The aim is to find which of 9 crystals of space group P-1 that contain oxygen has an effective electron mass of 0.532 mₑ, to within 0.100 mₑ. The effective electron mass is calculated for one candidate at a time with PBEsol in SIESTA.

Earlier calculations give the following values of band gap for the candidates.

```
candidate   band gap (eV)
WMoO6                1.57
K4SnO4               2.47
ZrHf3O8              3.74
HfSi2SnO8            2.36
HfSiGeSnO8           1.75
MgMoH2O5             3.81
HfSiSn2O8            2.14
MgSn3O4              0.96
MgWH2O5              4.53
```

The choice is guided by earlier results for crystals of space group P-1 that contain oxygen, in which a larger band gap usually accompanies a larger effective electron mass.

The search starts with WMoO6, which gives 0.792 mₑ.

With the value above the target, a candidate with a smaller band gap is needed, and MgSn3O4 (0.96 eV) gives 0.470 mₑ.

With this the search is complete after two runs: this is the crystal required.